**Determination of the biaxial strain in the (111) plane at which Ni3Si (Cu3Au type) attains a given maximum zone-centre phonon frequency without LO shift**

The question to be answered is at which biaxial strain in the (111) plane the maximum zone-centre phonon frequency without LO shift of Ni3Si (Cu3Au type) reaches 320.9 cm⁻¹, within 1.0 cm⁻¹. It is answered by calculations with PBEsol in VASP. The settings at which a calculation may be performed are restricted to 0, +1.2, +2.4 and +3.6 %.

A starting value of 337.4 cm⁻¹ is obtained at 0 %. The first run was made at the extreme setting, and the value obtained is too high. Only settings on one side remain, so +1.2 % is taken next. It gives 328.2 cm⁻¹. If the last two points are joined by a straight line, the target is met at roughly +2.2 %. At +2.4 %, the nearest setting that can be used, the result is 321.3 cm⁻¹. The target of 320.9 cm⁻¹ is thus met within the tolerance, and the search is complete after three runs.